Among 10 crystals that contain aluminium, which one reaches an effective electron mass of 0.190 mₑ, within 0.030 mₑ? We calculate the effective electron mass with PBEsol in VASP 6.6.1, candidate by candidate. Structure relaxation was done separately, with PBE.

Previous calculations already give one property for each candidate. That property is the band gap. The table shows it.

<table>
<tr><th>candidate</th><th>structure</th><th>band gap (eV)</th></tr>
<tr><td>AlGa4In3P8</td><td>Pm</td><td>0.929</td></tr>
<tr><td>ScAlInN3</td><td>Cc</td><td>2.248</td></tr>
<tr><td>AlGaIn2O6</td><td>Cm</td><td>1.759</td></tr>
<tr><td>HfAl2PbO6</td><td>Imm2</td><td>2.930</td></tr>
<tr><td>Al4As3PO16</td><td>I-4</td><td>4.206</td></tr>
<tr><td>YSc2AlIn2N6</td><td>C2</td><td>1.523</td></tr>
<tr><td>ScAlAs2</td><td>R3m</td><td>1.267</td></tr>
<tr><td>YAl2InN4</td><td>Pm</td><td>1.019</td></tr>
<tr><td>LaLuAl2O6</td><td>P4/mmm</td><td>3.133</td></tr>
<tr><td>SrHfAl2O6</td><td>R32</td><td>3.550</td></tr>
</table>

Among crystals that contain aluminium, a larger band gap mostly goes with a larger effective electron mass. Earlier results show this. It guides which candidate to try next.

The first candidate is AlGaIn2O6. Its effective electron mass comes out as 0.236 mₑ. The last result is too high. So the next candidate has a smaller band gap: YSc2AlIn2N6, at 1.523 eV. It gives 0.480 mₑ. The result for YSc2AlIn2N6 moved away from the target, against the rule of thumb. So the band gap is not all that counts. The search continues. We are above the target. We pick a crystal with a smaller band gap. That is AlGa4In3P8, with 0.929 eV, and it gives 0.089 mₑ. The linear estimate from the last two results is a band gap of about 1.082 eV. Among the remaining candidates, YAl2InN4 is nearest, with 1.019 eV. The result is 0.201 mₑ. This is the crystal we were looking for. Its result matches the target, 0.190 mₑ.